# Matching a target volume per atom within a set of crystals that contain silicon

Which of 13 crystals that contain silicon has a volume per atom of 32.477 Å³, within 0.600 Å³? We calculate the volume per atom with r2SCAN in VASP, one candidate after another.

For all candidates, the mean atomic mass is known in advance, as the following table shows.

| candidate | mean atomic mass (u) |
|---|---|
| ZrHfSi2O8 (C222) | 38 |
| Si3Ge (Imm2) | 39 |
| SiGe (C2/m) | 50 |
| PdWSi (Cm) | 106 |
| HfTiSi2O8 (P2) | 34 |
| Si2SnN4 (Imma) | 33 |
| Si3Sn2 (Cm) | 64 |
| NiSi (rock salt) | 43 |
| HfTiSi2Ge2 (F222) | 71 |
| Pd3PtSi8 (C2/m) | 62 |
| Mg2SiSnO6 (Cm) | 29 |
| SiBi7 (Pm-3m) | 186 |
| HfSi4C5 (R3m) | 35 |

Earlier results for crystals that contain silicon show that those with a higher mean atomic mass mostly have a larger volume per atom. This guides the choice of candidates.

We calculate Pd3PtSi8 first and obtain 15.889 Å³. The result is too low. A higher mean atomic mass points to PdWSi, with 106 u, and the calculation gives 14.451 Å³. Contrary to the rule of thumb, PdWSi takes the result further from the target, which shows that the mean atomic mass is not all that counts. To bring the result up, we take a crystal with a higher mean atomic mass, namely SiBi7 at 186 u. Its result is 32.507 Å³. This crystal is the one the search looks for, so it ends here.